In this exercise we look for the strain along [100] under uniaxial stress at which SiGe5 (Imm2) has a maximum zone-centre phonon frequency without LO shift of 387.3 cm⁻¹, within 0.6 cm⁻¹. The calculations are done with PET-MAD-S 1.6 in UPET. Runs are available only at -3, -2, -1 and 0 %, and no intermediate settings may be used.

Starting at 0 %, we find 382.8 cm⁻¹. The value from the first run, made at an extreme setting, is too low. Because no setting lies further out on that side, the search must turn toward the others, and the next run, with −2 %, gives 391.0 cm⁻¹. Drawing a straight line through the last two results, we expect the target near −1.1 %. We therefore run at −1 %, the closest setting available, and obtain 386.9 cm⁻¹. The result is within the tolerance of the target, so we stop here, having made three runs.

The following table brings the runs together in the order in which they were made, so the steps of the exercise can be followed at a glance.

```
strain (%)  max. phonon at Γ, no LO shift (cm⁻¹)
0                                          382.8
−2                                         391.0
−1                                         386.9
```